The question is at which strain along [1-100] under uniaxial stress the volume per atom of Nb2MoN3 (P-6m2) reaches 10.62 Å³, within 0.02 Å³. Calculations with r2SCAN in VASP answer it. Runs are available only at -3, -1.5, 0, +1.5 and +3 %.

The first run, at 0 %, gives 10.46 Å³.

The last result was too low. The next setting was chosen on the side indicated by a known effect. That effect is that stretching a crystal usually gives it more volume. With +1.5 %, the value is 10.54 Å³.

A straight line through the last two results meets the target near +3.0 %. The run at +3 % gives 10.62 Å³.

No further runs are needed. The tolerance is met.